At what biaxial strain in the (0001) plane does HfTiBN (R3m) reach a density of 9.070 g/cm³, to within 0.010 g/cm³? Calculations with PET-MAD-S 1.6 in UPET 0.3.1 answer this. The runs are restricted to -1, -0.5, 0, +0.5 and +1 %. No other settings can be used.

The search begins with a run at 0 %, giving 8.947 g/cm³. The current value is too low. It is known that stretching a crystal usually lowers its density, so -0.5 % is the sensible next step. The run at -0.5 % gives 9.007 g/cm³. On a straight line through the two most recent points, the target would be met at about -1.03 %. The closest available setting, -1 %, gives 9.069 g/cm³. The result lies within the tolerance, which ends the search after three runs.